This record follows a search for the pressure that brings the lattice parameter c of Ti3VW2N6 (Amm2) to 14.70 Å, within 0.01 Å. All runs used LDA in SIESTA 5.4.2. Calculations are available only at the following settings: 0, 2, 4 and 6 GPa.

Starting at 0 GPa, we obtain 14.75 Å. At this point the result is too high. It is known that pressure usually shortens the lattice parameters. The search therefore continues with 2 GPa, and the value becomes 14.72 Å. Drawing a straight line through the last two results, we expect the target at about 3.3 GPa. The run at 4 GPa, the nearest setting we can use, gives 14.69 Å. With this result the target of 14.70 Å is met, and the search ends.

The following table gathers the runs discussed above and keeps the order in which they were made.

<table>
<tr><th>pressure (GPa)</th><th>c (Å)</th></tr>
<tr><td>0</td><td>14.75</td></tr>
<tr><td>2</td><td>14.72</td></tr>
<tr><td>4</td><td>14.69</td></tr>
</table>